We have 12 films with (100) faces. We want one with a minimum direct gap of 1.742 eV, give or take 0.100 eV. Each candidate is calculated separately with LDA in the unnamed code. Here is the mean nearest-neighbour distance of each candidate. We know these from earlier calculations.

| candidate | crystal structure | film | mean nearest-neighbour distance (Å) |
|---|---|---|---|
| BaBiClO2(100) | Cmcm | 11.6 Å | 2.402 |
| YBiTeO2(100) | I4mm | 3.9 Å | 2.288 |
| Al2GaInN4(100) | I-4 | 11.3 Å | 1.866 |
| Sr2HfSnO6(100) | I4/m | 11.3 Å | 2.096 |
| TiO2(100) | C2/m | 11.5 Å | 1.825 |
| Si2Ge3C(100) | Imm2 | 3.6 Å | 1.986 |
| ZrTi3O8(100) | Cmmm | 9.7 Å | 1.879 |
| SiO2(100) | rutile | 8.4 Å | 1.721 |
| Sr2ZrTiO6(100) | I4/m | 11.1 Å | 2.026 |
| GaIn3Te4(100) | I-42m | 8.2 Å | 2.814 |
| Te5Se(100) | C2 | 17.6 Å | 2.748 |
| Y4Te4SeS(100) | Imm2 | 8.9 Å | 2.792 |

Earlier results for films with (100) faces show a trend. Those with a larger mean nearest-neighbour distance mostly have a smaller minimum direct gap. We use this to guide the choice.

The first candidate is Sr2HfSnO6(100). Its minimum direct gap comes out at 2.850 eV. The result is too high, so the next mean nearest-neighbour distance should be larger. BaBiClO2(100) has 2.402 Å. It gives 1.810 eV. This meets 1.742 eV within the tolerance. So the search has found its crystal.